Biaxial strain in the (110) plane needed for a chosen strain normal to the plane in Sr2ZrSnO6 (I4/m)

For Sr2ZrSnO6 (I4/m), we look for the biaxial strain in the (110) plane that brings the strain normal to the plane to −0.6 %, to within 0.1 %, using PBEsol calculations in GPAW. Runs can be done only at -2, -1, +1 and +2 %, and at no other settings.

First up is +2 %, giving −1.2 %. The current value is too low. It is known that a crystal that is stretched in a plane usually gets thinner across it, so −1 % is the sensible next setting. It gives 0.6 %. By a linear estimate from the last two points, the target sits at about +1.0 %. The run at +1 %, the closest available, gives −0.6 %. That is within tolerance of the target, so the search stops here after three runs.